**The surface energy of InN (zinc blende) as a function of thickness of a film with (110) faces**

We look for the thickness of a film with (110) faces at which the surface energy of InN (zinc blende) reaches 1.250 J/m², within 0.005 J/m², using PBE in VASP 6.6.1. Any run has to use one of 3.6, 7.1, 10.7 and 14.3 Å.

At 10.7 Å, the first result is 1.263 J/m². Too high so far. To find the right direction, a second run at 3.6 Å is made, giving 1.041 J/m².

Next comes 7.1 Å, between 3.6 Å and 10.7 Å, where the target lies. It gives 1.250 J/m². Since this falls within the tolerance, no further run is needed.